A survey of crystals that contain silicon in search of a wanted density

Which of 16 crystals that contain silicon has a density of 5.448 g/cm³, within 0.200 g/cm³? We answer this by calculating candidates one by one with PET-OMat-S in UPET. The following table gives the known mean atomic mass for every candidate.

```
candidate	mean atomic mass (u)
V3Co2NiSi3 (P3m1)	45.96
Pd4PtRuSi6 (I-42m)	74.20
SiGe3Sn6 (Pm)	95.82
TaVSiC (R3m)	68.00
CaCo2Si2 (I4/mmm)	42.82
Mn2Al2GaSi (P4mm)	43.61
MgCu2SiSe4 (I-42m)	61.92
CoSi (CsCl type)	43.51
VPd3Pt2Si3 (Pm)	93.85
SiO2 (R32)	20.03
Hf2CoNi3Si4 (P-4m2)	70.43
ZrHf2NiSi4 (Pm)	77.40
MoSi (Cmmm)	62.02
NiPdRuSi6 (Imm2)	48.30
Si3Ge8Sn3 (Cm)	72.96
Ni3Si2Ge (P2_1/m)	50.81
```

Since earlier results for crystals that contain silicon show that a higher mean atomic mass mostly goes with a higher density, this trend serves as a guide in the search.

1. The search opens with Ni3Si2Ge, whose density is 6.947 g/cm³.
2. This is too high, so we turn to a crystal with a lower mean atomic mass: CaCo2Si2, with 42.82 u. It gives 4.729 g/cm³.
3. The last two results, taken along a straight line, point to a mean atomic mass of about 45.41 u. Among those left, V3Co2NiSi3 with 45.96 u is nearest, and it gives 5.634 g/cm³.

This is the crystal we wanted, and the search ended after three runs.